**Matching a wanted uniaxial stress in K2Hg3Ge2S8 (C2) by changing the strain along [100] under uniaxial stress**

At what strain along [100] under uniaxial stress does K2Hg3Ge2S8 (C2) reach a uniaxial stress of -0.24 GPa, to within 0.05 GPa? I run PBEsol calculations in GPAW 26.7.0 to answer that. The available runs cover -3, -1.5, +1.5 and +3 %, with nothing in between.

I start at +3 % and get 0.58 GPa. So far the value comes out too high. I choose +1.5 % next because more stretching needs more tensile stress, and it gives 0.28 GPa. A straight line through the last two runs reaches the target at about -1.1 %. The nearest setting available is -1.5 %, and it gives -0.23 GPa. It falls within the tolerance, which ends the search after three runs.